Which of 11 crystals of 5 elements has a formation energy of -0.51 eV/atom, within 0.03 eV/atom? To answer this, we calculate the formation energy of one candidate after another with PBE+D3(BJ) in VASP 6.6.1.

Earlier work has established the volume per atom of all candidates. The values are as follows.

```
candidate	volume per atom (Å³)
W3MoTe2Se5S (Pm)	20.716
GeSnBi2Sb2Te8 (Cm)	31.760
SbAsSeSI2 (Pm)	28.588
Sb4TeSeS2I4 (Pm)	30.765
Sr2MgCu2Bi2O8 (I4/mmm)	13.841
ZnBe2CdTe2Se2 (Cm)	23.378
NaH4C3N3O4 (P-1)	9.870
TiVWMoS8 (Pmm2)	17.283
BiSb2AsTe4S2 (Cm)	28.735
Ga3In9TeSe6S5 (P31m)	27.640
ZnCdAsPS6 (P1)	20.989
```

Since earlier results for crystals of 5 elements show that a larger volume per atom mostly accompanies a higher formation energy, we let the volume per atom guide the choice.

The search starts at GeSnBi2Sb2Te8, whose calculated formation energy is -0.17 eV/atom.

Too high a value calls for a smaller volume per atom. The next candidate is Ga3In9TeSe6S5, at 27.640 Å³, and it yields -0.50 eV/atom.

The value is within the tolerance of the target, and this crystal is the one sought.